Using GLLB-SC in GPAW, runs on Cd4PTe2Br (Pmm2) are made at several values of strain along [100] under uniaxial stress until the minimum direct gap comes to 1.060 eV, within 0.006 eV. Structural relaxation was carried out separately, with PBE, before the present calculations. No settings other than 0, +0.8, +1.6 and +2.4 % could be computed in this series.

The series began at +1.6 %, with a result of 1.022 eV. The value falls short of the target, and one run alone does not indicate the direction. A second run at +0.8 % gave 0.981 eV. A linear estimate from the last two results places the target near +2.34 %. The run at +2.4 %, the closest setting available, gave 1.058 eV. This meets the target of 1.060 eV: at +2.4 %, the result is 1.058 eV. The search took three runs.